The task is to find the biaxial strain in the (100) plane at which In3Sb2As (I-4m2) has a volume per atom of 32.5 Å³, within 0.1 Å³. Calculations with PBEsol in Quantum ESPRESSO 7.5 provide the answer. Only the settings -0.75, 0, +0.75 and +1.5 % are available for runs.

Run one uses +1.5 % and returns 33.1 Å³.

So far the result is too high. We know that stretching a crystal usually gives it more volume. This tells us which side to search, and the next run uses 0 %, which gives 32.5 Å³. The value is within the tolerance, and the search ends after two runs.